This part looks for the strain along [001] under uniaxial stress that gives HfTi2 (C2/m) a uniaxial stress of -1.764 GPa, within 0.300 GPa. All runs use r2SCAN in the unnamed plane-wave code. We can only run the calculation at -2.4, -1.2, +1.2 and +2.4 %.

At -2.4 %, the first run gives -3.187 GPa.

So far the result is too low. We know that more stretching needs more tensile stress, and that points the search toward +1.2 %. The run with +1.2 % gave 1.573 GPa.

The linear estimate from the last two runs is about -1.3 %. The nearest setting we can use is -1.2 %, and it gives -1.603 GPa.

With that, the result is within the tolerance and the search is done.